To find the biaxial strain in the (111) plane at which the volume per atom of Tl2SiF6 (Fm-3m) comes to 16.32 Å³ within 0.02 Å³, we ran PBEsol calculations in VASP. Calculations could be set up at -3, -2, -1 and 0 % and at no other settings.

A first run was made at 0 % and gave 16.45 Å³. Because stretching a crystal usually gives it more volume and the last result was too high, the next setting followed directly: -1 %. Its run gave 16.33 Å³. This was within the tolerance, so the search ended after two runs.